Selecting one of the crystals of space group Pm that contain arsenic by its bulk modulus

Which of 9 crystals of space group Pm that contain arsenic has a bulk modulus of 15.30 GPa, within 0.60 GPa? The bulk modulus is calculated for one candidate at a time, with PBE in VASP 6.6.1. The mean nearest-neighbour distance of every candidate is known from earlier calculations. It is listed in the following table.

```
candidate     mean nearest-neighbour distance (Å)
Ga4SbAsP2                                   2.435
Al2In2SbAs2P                                2.514
AlIn3As3P                                   2.538
Al2In2Sb2AsP                                2.537
Cs3KAg2As2                                  3.128
AlIn3SbAs2P                                 2.569
In4SbAsP2                                   2.631
In4SbAs2P                                   2.662
Al4As3P                                     2.443
```

In crystals of space group Pm that contain arsenic, the mean nearest-neighbour distance and the bulk modulus mostly move in opposite directions, as earlier results show. Those with a larger mean nearest-neighbour distance thus tend to have a lower bulk modulus. This guided the search.

First, AlIn3SbAs2P is tried. It gives a bulk modulus of 50.87 GPa.

This exceeds the target. Cs3KAg2As2 is chosen next, since its mean nearest-neighbour distance of 3.128 Å is larger. The result is 15.36 GPa.

The crystal meets the condition. The search took two runs.